Finding a target density among crystals that contain tin

This search covers 12 crystals that contain tin. The target is a density of 3.4 g/cm³, within 0.2 g/cm³. We run PBE in the unnamed plane-wave code for one candidate at a time.

The mean atomic mass of each candidate is already known. It is listed below.

```
candidate    structure  mean atomic mass (u)
Mn3Co3Sn2         Amm2                  72.4
SiGe4Sn           P3m1                  72.9
GaNi6SnP           P-6                  63.5
SnO2            C222_1                  50.2
HfSnO4            Cmmm                  60.2
TiSnO4            P2_1                  38.4
Co3NiAu2Sn2       Fmmm                 108.4
ZnCdSn2O4           Cm                  59.9
SiGeSn2            R3m                  84.5
VSnPbC            Pmm2                  97.2
TaSnS2        P6_3/mmc                  90.9
Sn2SeS           Fd-3m                  87.1
```

This rule holds for crystals that contain tin in earlier results: if the mean atomic mass is higher, the density is mostly higher too. It guides the search.

The search begins with SiGe4Sn, which gives 4.8 g/cm³. This is too high. So we pick a crystal with a lower mean atomic mass: GaNi6SnP, with 63.5 u. It gives 8.3 g/cm³. Against the rule of thumb, GaNi6SnP moves us away from the target. The mean atomic mass is clearly not all that counts. The search continues. With the result too high, I selected TiSnO4, which has a lower mean atomic mass of 38.4 u. It yielded 2.7 g/cm³. Too low. We move to a higher mean atomic mass and choose SnO2, whose mean atomic mass is 50.2 u. The result is 3.5 g/cm³. So this crystal is the one we wanted. We stop.